We look for the biaxial strain in the (0001) plane that gives MoSiC2 (P3m1) a Fermi velocity of 3.39 ×10⁵ m/s, to within 0.02 ×10⁵ m/s, using LDA in ABINIT. Before these calculations, another method, PBE, relaxes the crystal structures. The only settings we can calculate are 0, +0.8, +1.6 and +2.4 %.

Starting point 0 %. Result: 3.65 ×10⁵ m/s. At the extreme setting tried first, the value is too high, so only one direction is open. The next run takes +0.8 % and returns 3.51 ×10⁵ m/s. From the last two runs a straight line gives roughly +1.49 %. We take +1.6 % as the nearest setting. Result: 3.39 ×10⁵ m/s. That lies close enough to 3.39 ×10⁵ m/s, and the search ends after three runs.